Task: find the share of Te replaced by S at which the mean nearest-neighbour distance of Hg4Te3Se (Pmm2) reaches 2.624 Å, within 0.009 Å. Each trial is an LDA calculation in CP2K. You may choose from 0, 33.3, 66.7 and 100 %, and no other settings are possible.

The first run, at 0 %, gives 2.722 Å. Since the starting setting was an extreme one and its result came out too high, the search can only move in one direction. Trying 33.3 % gives 2.623 Å.

The target of 2.624 Å is now met within the tolerance, and the search is complete. For exactly 2.624 Å, interpolation between the runs gives a setting of about 33.0 %.